# Finding the pressure at which Sr2PtS2O2 (Imm2) reaches a target volume per atom

At what pressure does Sr2PtS2O2 (Imm2) reach a volume per atom of 18.47 Å³, within 0.08 Å³? Calculations with PET-OMat-S in UPET 0.3.1 can answer that, as follows. The set of settings is fixed at 0, 3, 6 and 9 GPa, and runs outside that set are not possible.

Starting at 0 GPa, the calculation gives 19.16 Å³. Here it helps to recall that pressure lowers the volume per atom. The value is currently too high, so the next run uses 6 GPa and gives 17.98 Å³.

A straight line through the last two runs reaches the target at about 3.5 GPa. The nearest available setting is 3 GPa, which gives 18.52 Å³. This result is close enough to 18.47 Å³, and the search ends after three runs.